Among 11 films that contain sulfur, which one has an electron affinity equal to 3.787 eV, to within 0.030 eV? We answer this by calculating the electron affinity of candidates in turn, using PBE in SIESTA. It should be borne in mind that the atomic positions and cell shapes come from a prior relaxation with PBEsol. From earlier calculations, the band gap of each candidate is already known, as listed below.

```
candidate          crystal structure    film  band gap (eV)
SnS(010)                        Pnma   6.0 Å          0.681
BaZrS3(001)                     Pnma   3.5 Å          0.595
ZnCd2S3(100)                      C2   6.0 Å          2.265
Cd5TeSeS3(11-20)                 R3m   4.2 Å          2.347
LiGaSeS(100)                  Pmn2_1   3.9 Å          2.459
LuCuS2(11-20)                   P3m1   3.8 Å          2.175
Zn2CdHgS4(010)                    Cm   9.9 Å          1.917
Ga2S3(010)                        Cc  12.8 Å          1.833
Mg2Zn2CdS5(11-20)                R3m   7.9 Å          2.783
Na4SnS4(001)                 P-42_1c  10.4 Å          2.211
GaInS3(11-20)                    R3c  12.7 Å          1.486
```

Among films that contain sulfur, a larger band gap has mostly gone with a smaller electron affinity in earlier results, and this guides which candidate to try.

1. The first candidate is LuCuS2(11-20), whose electron affinity comes out at 2.863 eV.
2. That is too low, so we turn to a crystal with a smaller band gap: SnS(010), whose band gap is 0.681 eV. It gives 4.166 eV.
3. The result is above the target. The next candidate should have a larger band gap, and GaInS3(11-20), at 1.486 eV, gives 5.005 eV.
4. Contrary to the rule of thumb, GaInS3(11-20) takes us further from the target. Clearly the band gap does not settle the matter alone, and we continue. To bring the value down, we move to Zn2CdHgS4(010), whose band gap of 1.917 eV is larger. Its result is 3.768 eV.

That matches the target of 3.787 eV, so this crystal is the one sought.